Crystals of space group I4/mmm: locating a crystal by its Debye temperature

Question: which of 12 crystals of space group I4/mmm has a Debye temperature of 451.9 K, within 20.0 K? Debye temperature was calculated one candidate at a time with PET-OMat-S in UPET. For reference, here is the mean nearest-neighbour distance of every candidate, taken from earlier calculations:

| candidate | mean nearest-neighbour distance (Å) |
|---|---|
| Hf4CN3 | 2.2681 |
| Ta2Cu3 | 2.6491 |
| Al2Ni5Cu | 2.5085 |
| YAl8Ru4 | 2.6403 |
| Al4Co2RhRu | 2.5239 |
| Mn4Al3 | 2.4423 |
| CoNi2Ge6 | 2.4561 |
| NiMo2 | 2.6552 |
| MnNi2Cu2 | 2.5010 |
| Li3BrCl2 | 2.5356 |
| CaLaIn2 | 3.2851 |
| Sc2GaN3 | 2.1652 |

Previous results for crystals of space group I4/mmm say that a larger mean nearest-neighbour distance mostly means a lower Debye temperature, at least within this group. The search relies on that. First candidate: Ta2Cu3, with a Debye temperature of 237.3 K. The result is too low. Hf4CN3, whose mean nearest-neighbour distance is 2.2681 Å and so smaller, gives 494.6 K. A linear estimate through the last two runs gives about 2.3313 Å in mean nearest-neighbour distance. The closest candidate not yet run is Mn4Al3, at 2.4423 Å. It gives 612.5 K. Mn4Al3 breaks the expected trend, which shows that mean nearest-neighbour distance does not account for everything. Since the value is too high, a larger mean nearest-neighbour distance is needed. YAl8Ru4, with 2.6403 Å, gives 456.6 K. This crystal meets the target within the tolerance. Total: four runs.